The objective is a film height of 3.37 Å for MoSeS (single layer), to within 0.01 Å, by adjusting the biaxial strain in its plane. Each run is an LDA calculation in SIESTA 5.4.2. Only the following settings can be evaluated: 0, +1.5, +3 and +6 %.

A first calculation at 0 % yields 3.44 Å. The first run used the setting at one end of the available range, and its result was too high. Only settings on one side therefore remain, and the next run uses +1.5 %. It gives 3.40 Å. A straight line through the last two runs reaches the target at about +2.6 %. The nearest available setting is +3 %, which gives 3.37 Å. This satisfies the tolerance, and the search is concluded.